### Locating the biaxial strain in the (010) plane at which Si2N2O (Cmc2_1) reaches a set band gap

Question: at which biaxial strain in the (010) plane does the band gap of Si2N2O (Cmc2_1) reach 5.50 eV, within 0.03 eV? We answer it with calculations using PBEsol in VASP 6.6.1. The available settings are -4.5, -3, -1.5 and 0 %. There are no runs at any other setting.

First run, at −1.5 %: 5.19 eV. Too low, and one run alone gives no direction. At −4.5 % the result is 5.60 eV. The target lies between the results at −4.5 % and −1.5 %, so next is −3 %, between the two. It gives 5.43 eV. No available setting hits 5.50 eV within the tolerance. The two neighbours −4.5 % and −3 % bracket it, and of these −3 % is closer, at 5.43 eV. Linear interpolation between them puts the target at about −3.6 %.